**Search for the pressure that gives NaH2ClO (Cmcm) the wanted minimum direct gap**

Here the question is at what pressure the minimum direct gap of NaH2ClO (Cmcm) comes to 5.13 eV within 0.03 eV, and it is answered by LDA calculations run in CP2K 2026.2. For every crystal, the structure entering these calculations had first been relaxed with PBEsol. Only the settings 0, 1.5, 3 and 4.5 GPa were accessible in the calculations.

The first run, at 4.5 GPa, gives 5.35 eV. At the outermost setting the value already exceeded the target, which leaves settings on one side only. Of these, 3 GPa is run next, with a result of 5.22 eV. A straight line through the last two runs reaches the target at about 2.0 GPa. The nearest available setting is 1.5 GPa, which gives 5.07 eV. Although 5.13 eV falls between the results for the neighbouring settings 1.5 GPa and 3 GPa, neither comes within the tolerance. Of the two, 1.5 GPa is closer, giving 5.07 eV. Interpolating linearly between them places the target at about 2.1 GPa.

Listed in the following table, in the order in which they were carried out, are all runs described above.

| pressure (GPa) | minimum direct gap (eV) |
|---|---|
| 4.5 | 5.35 |
| 3 | 5.22 |
| 1.5 | 5.07 |